We look for the share of Ir replaced by Co at which Ga3Ir (P4_2/mnm) has a lattice parameter a of 6.42 Å. A result within 0.02 Å of this counts as a match. All runs use PBEsol in GPAW. We cannot choose any setting we like here. The only ones we can run are 0, 25, 50, 75 and 100 %.

Our first calculation is at 100 %, and the result is 6.19 Å. A value that is too low at an extreme setting narrows the search a good deal: only the settings on one side are left. Following this, we move on to 50 %. The calculation gives 6.33 Å. A straight line through the last two runs reaches the target at about 18 %. The nearest setting available is 25 %, and it gives 6.41 Å. Because this is within the tolerance, the search is finished after three runs.